# Crystals that contain cadmium: picking one by its formation energy

We have 12 crystals that contain cadmium and want one whose formation energy is -1.4541 eV/atom, give or take 0.0500 eV/atom. We calculate the formation energy for one candidate after another with PBEsol in VASP 6.6.1.

The table below collects the volume per atom of each candidate, as earlier calculations give it.

```
candidate    structure  volume per atom (Å³)
MgZn4CdTe6          C2                  29.8
Cd5PbTeSeS4         Cm                  27.7
Zn3CdO4          I-42m                  12.8
TiCdAg2O4        P-3m1                  13.4
SrCd3O4          Pm-3m                  14.0
Cd2Hg2SeS3        P3m1                  26.0
Li4MgCdO4         C2/m                  10.9
BeCd3TeSe3        P3m1                  26.7
Mg2Cd4Te5Se         Cm                  32.8
MgCd3Sn4O8        P3m1                  16.1
CdSnPbH2          P3m1                  18.6
Ba2CdHgO4       P4/mmm                  20.5
```

Here the volume per atom helps us. For crystals that contain cadmium, earlier results show that a larger volume per atom mostly means a higher formation energy, so we pick candidates accordingly.

1. The first candidate is Li4MgCdO4, which gives -1.8165 eV/atom.
2. The result is below the target, so we go for a larger volume per atom. With MgCd3Sn4O8, at 16.1 Å³, we get -1.2799 eV/atom.
3. If we draw a straight line through the last two points, the target sits near a volume per atom of 14.4 Å³. The closest remaining candidate is SrCd3O4, at 14.0 Å³, and it gives -1.4887 eV/atom.

This crystal meets -1.4541 eV/atom, and we need to look no further.